# Biaxial strain in the (110) plane that gives LiAlH4 (P-43m) the wanted volume per atom

Calculations with PBEsol in VASP are used to find a suitable biaxial strain in the (110) plane for LiAlH4 (P-43m). The target is a volume per atom of 10.65 Å³. The tolerance is 0.01 Å³. Only the settings -0.75, 0, +0.75 and +1.5 % are available for runs.

At 0 %, the first run gives 10.71 Å³. The current value is too high. It is known that stretching a crystal usually gives it more volume. The search therefore moves to -0.75 %, which gives 10.65 Å³. This value lies within the tolerance. The search is complete after two runs.